A crystal with the chosen effective electron mass among crystals of four elements

The question is which of 10 crystals of four elements has an effective electron mass of 0.539 mₑ, within 0.020 mₑ. The effective electron mass is calculated for one candidate at a time with PBEsol in VASP 6.6.1. Earlier calculations already give the band gap for every candidate. These values are collected in the following table.

```
candidate     structure  band gap (eV)
YGaIn4N6          P-3m1           0.60
AlGa4As3P2           Cm           1.16
Rb2KInF6          Fm-3m           5.37
YGaIn4N6             P3           0.72
Mg2GaAgS4         I-42m           2.06
Ba2LaAg5S6         C2/m           1.21
Al3In2Sb2As3         Cm           0.58
Ga2B2PN3           Amm2           0.50
ZnCd3Se2S2         Cmm2           0.82
Zr2HfGeO8         P-4m2           1.11
```

Earlier results for crystals of four elements show that those with a larger band gap mostly have a larger effective electron mass. This guides the choice of the next candidate.

1. The calculation for YGaIn4N6 (P-3m1), the first candidate, gives 0.104 mₑ.
2. Below target. The next choice is Rb2KInF6, with a larger band gap of 5.37 eV, giving 0.552 mₑ.

So this is the crystal that fits the target of 0.539 mₑ. The search ends after two runs.